Using PBE in GPAW, I searched for the thickness of a film with (111) faces at which Co (fcc) has a density of states near the Fermi level of 1.12 states/eV per atom, within 0.01 states/eV per atom. The answer has to come from runs at 6.1, 10.1, 14.2 and 18.3 Å, as I cannot run at any other setting.

The first run, at 6.1 Å, gives 1.28 states/eV per atom.

My first run used a setting at one end of the range, and its value came out too high. That leaves only the settings on one side, so I ran 14.2 Å next. It gives 1.10 states/eV per atom.

Since the target falls between the results at 6.1 Å and 14.2 Å, the next run was at 10.1 Å, between the two. The result is 1.12 states/eV per atom.

The result meets the target of 1.12 states/eV per atom within the tolerance, so the search ends after three runs.